The aim is to find, among 13 crystals of four elements, a crystal whose band gap is 3.05 eV to within 0.10 eV. Candidates were calculated one after another using SCAN in GPAW 26.7.0. Before these calculations, all structures were relaxed with r2SCAN. Each candidate is listed below together with its known mean atomic mass.

```
candidate    structure  mean atomic mass (u)
GaInAu2S4          I-4                 88.34
Ni3IrSi3Ge          Pm                 65.65
Zr2SiSnO8         Imm2                 38.10
Sr2NbAlO6        Fm-3m                 39.11
MgAl2GeC          P3m1                 32.58
LaScAg2O4         P2/c                 57.95
GaInAsP            R3m                 72.61
AlSiCN            P3m1                 20.27
ZnHgSeS         P4/mmm                 94.25
YScAl2N4          P4mm                 30.48
Ti3Pd3Si2Ge      P-62m                 65.74
FeSbO2F2          C2/c                 41.27
ZrHfTi2N4         P2/m                 52.68
```

Earlier results for crystals of four elements show that those with a higher mean atomic mass mostly have a smaller band gap. This tendency guides the choice of the next candidate. A first calculation on GaInAsP yields 0.60 eV. To raise the result, a candidate with a lower mean atomic mass is needed. Zr2SiSnO8, at 38.10 u, gives 3.08 eV. This crystal meets the target within the tolerance and is the one sought.